### Screening films that contain oxygen for a given ionisation energy

Among 13 films that contain oxygen, I looked for one with an ionisation energy of 5.9 eV (within 0.2 eV), calculating candidates one by one with r2SCAN in GPAW.

Listed here is the band gap of each candidate, as obtained in earlier calculations.

```
candidate,crystal structure,film,band gap (eV)
CsAuO(100),Cmcm,8.7 Å,1.5
Ta2O5(010),Pmmn,19.5 Å,1.5
SiO2(100),rutile,6.3 Å,5.6
Bi2O3(010),P2_1/c,8.1 Å,3.0
TiO2(10-11),P6_222,3.9 Å,3.1
CO2(100),P4_12_12,8.1 Å,5.4
BiPO4(001),Cmcm,3.6 Å,3.6
PbSO3(010),P2_1/m,10.6 Å,3.4
ZrHfO4(100),Cmmm,13.7 Å,4.2
MgGeO3(001),Pnma,5.0 Å,2.9
TaNO(001),C2/m,19.2 Å,2.1
Cs2O(11-20),R-3m,4.1 Å,1.1
YNbO4(010),Imm2,13.2 Å,4.2
```

The choice of the next candidate is guided by earlier results for films that contain oxygen, in which a larger band gap mostly coincided with a higher ionisation energy.

The calculation for CO2(100), the first candidate, gives 8.7 eV. The value is too high. Moving to a smaller band gap, the next candidate was PbSO3(010), with 3.4 eV, and it gave 6.3 eV. Draw a straight line through the last two points. It reaches the target at a band gap of roughly 3.1 eV. TiO2(10-11), at 3.1 eV, is the closest match left. It gives 7.8 eV. This result for TiO2(10-11) runs against the expected trend, so the band gap cannot be relied on entirely. Since the result is above the target, I chose a crystal with a smaller band gap, namely Ta2O5(010) (1.5 eV), which gave 5.9 eV. The result agrees with 5.9 eV, which identifies this crystal as the one sought.